Among 11 crystals that contain potassium, one with an effective hole mass of 0.637 mₑ ± 0.040 mₑ is sought. Each candidate is calculated in turn, using r2SCAN in Quantum ESPRESSO 7.5. The crystal structures were relaxed beforehand with PBEsol.

Earlier calculations give the following values of band gap for the candidates.

| candidate | band gap (eV) |
|---|---|
| RbK5I6 (C2/m) | 4.613 |
| KN3 (P4/mmm) | 3.994 |
| RbK5Br6 (C2/m) | 4.997 |
| KLiS2 (P3m1) | 1.734 |
| CsKHCl (P4mm) | 3.363 |
| KCl (rock salt) | 5.818 |
| KLaHf2O6 (Amm2) | 3.888 |
| KLaZr2O6 (Amm2) | 3.860 |
| KScTi2O6 (Pmm2) | 3.550 |
| KAg3Br4 (Pm-3m) | 1.308 |
| K2WO4 (C2/m) | 5.039 |

Among crystals that contain potassium, a larger band gap mostly goes with a larger effective hole mass, according to earlier results. The search uses this.

1. First candidate: KN3. Its effective hole mass is 1.961 mₑ.
2. Above target. KAg3Br4, whose band gap is smaller at 1.308 eV, gives 0.657 mₑ.

With a target of 0.637 mₑ, this crystal meets the criterion, and no further crystals are needed.